Which of 11 crystals that contain zirconium has a mean nearest-neighbour distance of 2.09 Å, within 0.03 Å? To answer this, the mean nearest-neighbour distance is calculated for one candidate at a time with vdW-DF-cx in SIESTA 5.4.2.

The table below gives the known mean atomic mass of each candidate.

| candidate | mean atomic mass (u) |
|---|---|
| ZrHfO4 (Pc) | 56 |
| Zr10AlSi6Sn (P-31m) | 68 |
| ZrO2 (fluorite) | 41 |
| Zr3Al2W3C4 (P3m1) | 77 |
| ZrTaTe2S2 (P2/m) | 99 |
| LiZr4CuSb6 (I-42m) | 97 |
| ZrSi2 (Cmcm) | 49 |
| ZrCl4 (P2/c) | 47 |
| Ba2ZrPbO6 (P4/mmm) | 67 |
| PbZrO3 (Amm2) | 69 |
| Li2ZrO3 (C2/c) | 26 |

Earlier results for crystals that contain zirconium show that those with a higher mean atomic mass mostly have a larger mean nearest-neighbour distance. This trend, which holds for crystals that contain zirconium, guides the choice of candidates.

1. The first candidate is LiZr4CuSb6, with a mean nearest-neighbour distance of 2.88 Å.
2. Too high, so the search moves to a lower mean atomic mass. Li2ZrO3, at 26 u, yields 2.11 Å.

Being within the tolerance, this crystal satisfies the search, and no further candidates are examined.